Among 13 oxygen vacancies, is there one whose defect formation energy comes to 2.02 eV, within 0.10 eV? The defect formation energy of each candidate is worked out in turn, using r2SCAN in VASP. The maximum shift of a host atom of every candidate is known from earlier calculations and is listed here.

| candidate | crystal structure | defect | max. shift of a host atom (Å) |
|---|---|---|---|
| WMoO6 | P4mm | O vacancy (next to 1 Mo), cell of 31 atoms | 0.5 |
| Al2O3 | R3m | O vacancy (site 3 of 3), cell of 34 atoms | 0.7 |
| Ba2ZnWO6 | Fm-3m | O vacancy, cell of 39 atoms | 0.7 |
| HfTi3O8 | C222 | O vacancy (site 1 of 3), cell of 35 atoms | 0.1 |
| Ta3NbO10 | P1 | O vacancy (site 8 of 10), cell of 27 atoms | 0.1 |
| MgTiAl2O6 | P-3m1 | O vacancy (next to 1 Al), cell of 39 atoms | 0.1 |
| MgCr2O4 | I4_1/amd | O vacancy, cell of 27 atoms | 0.1 |
| KTaO3 | cubic perovskite | O vacancy, cell of 39 atoms | 0.1 |
| Mg2GeO4 | spinel | O vacancy, cell of 27 atoms | 0.2 |
| YInO3 | R32 | O vacancy (site 2 of 2), cell of 29 atoms | 0.2 |
| Zr3SiO8 | P-43m | O vacancy (4-fold site), cell of 47 atoms | 0.2 |
| CaCO3 | R-3c | O vacancy, cell of 39 atoms | 0.3 |
| SiGeSn2O8 | I-4 | O vacancy (next to 1 Ge), cell of 23 atoms | 0.3 |

Among oxygen vacancies, a larger maximum shift of a host atom has usually gone together with a lower defect formation energy. That pattern steers the search. The first candidate is the O vacancy in WMoO6, with a defect formation energy of 3.23 eV. Too high, so we turn to a larger maximum shift of a host atom, choosing the O vacancy in Al2O3 (0.7 Å), which gives 1.97 eV. This crystal is the one the search set out to find.